## The formation energy of crystals that contain sodium: looking for a target value

The question in this section is which of 9 crystals that contain sodium has a formation energy of −1.479 eV/atom, to within 0.090 eV/atom. The formation energy was calculated one candidate at a time with MACE-MPA-0 in MACE. Values of the volume per atom from earlier calculations are available for all the candidates and are listed in the table.

| candidate | volume per atom (Å³) |
|---|---|
| KNaAu2 (P4/mmm) | 27.00 |
| Na2SnAsCO7 (P2_1/m) | 15.09 |
| Na10In2Se3S5 (P1) | 25.37 |
| NaScZr2O6 (Amm2) | 14.61 |
| Na3Ag3Au2Se4 (Cm) | 26.97 |
| KNaSb2O6 (R3) | 15.04 |
| Na2Nb2Se3O3 (R3) | 18.80 |
| NaSrP (P-62m) | 25.61 |
| Na3TaNb2O9 (P-3m1) | 12.80 |

The choice of candidates was guided by earlier results for crystals that contain sodium, in which a larger volume per atom is mostly accompanied by a higher formation energy. For the first candidate, Na3TaNb2O9, the formation energy is −2.638 eV/atom. The result falls short of the target, so Na2Nb2Se3O3 was chosen for its larger volume per atom (18.80 Å³). It gives −1.503 eV/atom. This is close enough to −1.479 eV/atom to meet the tolerance, so this crystal is the one that was wanted.